### Fermi velocity of ZrWC2 (Pmm2) as a function of strain along [001] under uniaxial stress

For ZrWC2 (Pmm2), we look for the strain along [001] under uniaxial stress at which the Fermi velocity equals 3.16 ×10⁵ m/s within a tolerance of 0.01 ×10⁵ m/s. The answer is found by running LDA calculations in SIESTA 5.4.2 at several settings. The settings available for runs are -3, -2, -1 and 0 %, and each run uses exactly one of them.

Starting at 0 %, the value obtained is 3.04 ×10⁵ m/s. The search began at one end of the settings, where the result turned out too low. Only one direction was left open after that, and the following run, at -1 %, gave 3.10 ×10⁵ m/s. From a straight line through the previous two points, the target should lie at about -2.0 %. The run at -2 %, the closest setting available, returns 3.16 ×10⁵ m/s. The result falls within the tolerance around the target 3.16 ×10⁵ m/s, which ended the search after three runs.